The question to be answered is which of 10 films that contain iodine has an electron affinity of 4.3 eV, within 0.1 eV. The electron affinity is calculated for one candidate at a time with r2SCAN in VASP 6.6.1.

The mean nearest-neighbour distance of each candidate is known from earlier calculations and is listed in the table below.

```
candidate      crystal structure                   film  mean nearest-neighbour distance (Å)
Cs2TeI6(111)               Fm-3m                 20.1 Å                                 3.22
CaI2(001)                   Pnnm                  9.1 Å                                 3.04
CsICl2(10-10)               R-3m                  7.2 Å                                 2.80
CsTlICl(110)                P4mm                 10.3 Å                                 3.18
KI(001)                        –  8 Å, K at the surface                                 3.44
Rb2ICl(110)               P4/mmm                 14.6 Å                                 3.48
Au4IN(100)                 I-4m2                  3.6 Å                                 2.12
SrZrPI(11-20)                R3m                  8.1 Å                                 2.74
Cs2PdI6(100)              I4/mmm                  8.9 Å                                 2.97
Cs2PtI6(111)               Fm-3m                 13.0 Å                                 2.99
```

Among films that contain iodine, a larger mean nearest-neighbour distance has mostly been found to go with a smaller electron affinity. The choice of candidates is guided accordingly.

For CsICl2(10-10), taken first, the electron affinity comes out as 3.7 eV. As the result is too low, SrZrPI(11-20) is taken next, its mean nearest-neighbour distance of 2.74 Å being smaller. The calculation gives 2.1 eV. The rule of thumb is not followed by SrZrPI(11-20), whose result lies further from the target. Factors other than the mean nearest-neighbour distance must therefore play a part, and the search is continued. A value below the target calls for a crystal with a smaller mean nearest-neighbour distance. The choice falls on Au4IN(100) (2.12 Å), which yields 4.3 eV. This crystal meets the target within the tolerance, and no further candidates are examined after three runs.